## The biaxial strain in the (0001) plane at which Se (P3_121) reaches a target strain normal to the plane

The strain normal to the plane of Se (P3_121) is calculated at several values of biaxial strain in the (0001) plane with PBE+D3(BJ) in Quantum ESPRESSO 7.5, until it reaches -0.5 % to within 0.1 %. Runs can be carried out at -2, -1, +1 and +2 %, and nowhere in between.

A first run at +2 % yields -1.0 %. At this stage the result is too low. It is known that a crystal that is stretched in a plane usually gets thinner across it, so the search moved to -1 %, which gave 0.6 %.

On a linear estimate from the two latest runs, the target lies near +1.1 %. The nearest setting is +1 %, giving -0.5 %. As this is within the tolerance around the target, the search ends.